Finding the share of Zr replaced by Hf that gives ZrPbS3 (Pnma) the wanted mean nearest-neighbour distance

At which share of Zr replaced by Hf does the mean nearest-neighbour distance of ZrPbS3 (Pnma) reach 2.5463 Å, within 0.0007 Å? To answer this, we ran LDA calculations in GPAW. The available runs cover 0, 25, 50, 75 and 100 %, and nothing in between or beyond.

The first run, at 0 %, gives 2.5519 Å. An extreme setting was tried first. The value there is too high. Only one direction is left open. Setting 50 % is run next. It yields 2.5447 Å. Since the target falls between the values at 0 % and 50 %, we try 25 %, which lies between the two, and get 2.5483 Å. Neither 25 % nor 50 % gives a result within the tolerance, although the target of 2.5463 Å lies between them and no setting sits in between. The best available is 50 %, which gives 2.5447 Å. Drawing a straight line between the two results, the target would be reached at roughly 39 %.

The table below lists every run from the text above, from first to last.

<table>
<tr><th>share replaced (%)</th><th>mean nearest-neighbour distance (Å)</th></tr>
<tr><td>0</td><td>2.5519</td></tr>
<tr><td>50</td><td>2.5447</td></tr>
<tr><td>25</td><td>2.5483</td></tr>
</table>